For AlCuO2 (R-3m), we seek the share of Al replaced by Y giving a band gap of 3.0 eV, with a tolerance of 0.1 eV, from r2SCAN calculations carried out in VASP. Calculations are available only at 0, 33.3, 66.7 and 100 %.

The calculation at 66.7 %, the starting point, gives 2.6 eV. This is below the target, and a single run does not show which way to move, so a second run is made at 0 %. It gives 2.2 eV. The last step went the wrong way, so we try 100 % on the other side. This gives 3.0 eV. The target of 3.0 eV is thus met within the tolerance, and the search stops here.